Among 9 crystals that contain sulfur, which one comes to a minimum direct gap of 1.990 eV, within 0.050 eV? To find out, HSE06@PBE calculations are run in GPAW 26.7.0, one crystal at a time. Before these calculations, the structures had been relaxed with PBE+D3(BJ).

Below, the candidates are listed with their known mean atomic masses.

```
candidate   structure  mean atomic mass (u)
W3MoSe4S4        Pmm2                 90.97
ZrSeS           P-3m1                 67.42
Ga4In4Se7S       P3m1                 82.69
LaBiS2O        P4/nmm                 85.60
As4S3O3            C2                 44.39
Ga2In4Se5S         Cm                 85.47
Al3Se2S            Cm                 45.16
ZrHfSn2S8          Pm                 63.63
As2S3            C2/m                 49.20
```

To choose among the candidates, we use what earlier results show for crystals that contain sulfur: a higher mean atomic mass mostly comes with a smaller minimum direct gap. Candidate 1 is As4S3O3. The calculation gives 3.252 eV. That is above the target, so the next candidate has a higher mean atomic mass: Ga4In4Se7S, at 82.69 u. It gives 1.108 eV. A straight line through the last two results puts the target at a mean atomic mass of about 66.93 u. Of the crystals left, ZrSeS comes nearest, at 67.42 u, and gives 2.200 eV. Summary after three runs: the wanted crystal should have a mean atomic mass somewhere between 67.42 u and 82.69 u, going by the results and the rule behind the search. The untried candidates all lie outside this range, so the search ends here. The closest value obtained was 2.200 eV, for ZrSeS.